Finding a crystal with the right minimum direct gap among crystals of space group I-4m2

Here we search 13 crystals of space group I-4m2 for one with a minimum direct gap of 0.634 eV, with a tolerance of 0.060 eV. Each step is an r2SCAN+D3(BJ) calculation in VASP 6.6.1 for a single candidate. The table below gives the mean atomic mass of each candidate, which we know beforehand.

```
candidate    mean atomic mass (u)
AlIn2P3                     58.26
Al4GaAs3P2                  46.44
Al4GaAs3N2                  43.04
Al4GaSb2As3                 64.59
RbCa2AsSe                   63.90
GaIn2As2P                   80.03
AlGa2P3                     43.23
Al3Ga2As5                   59.50
Ge2CO2                      37.85
AlGa4As4N                   61.96
AlIn2As2P                   72.91
In5As4P                     90.48
Al3Sb2As                    66.56
```

A useful pattern from earlier results: among crystals of space group I-4m2, a higher mean atomic mass mostly comes with a smaller minimum direct gap. We will use this as a guide. To begin, we take AlIn2As2P, which gives 1.209 eV. To bring the value down toward the target, we try In5As4P, with a higher mean atomic mass of 90.48 u. The result is 0.333 eV. A linear estimate from the last two results suggests a mean atomic mass of about 84.44 u. Among the crystals still left, GaIn2As2P is nearest, at 80.03 u. Its result is 0.588 eV. This is within the tolerance of the target, so this crystal is the one we were looking for.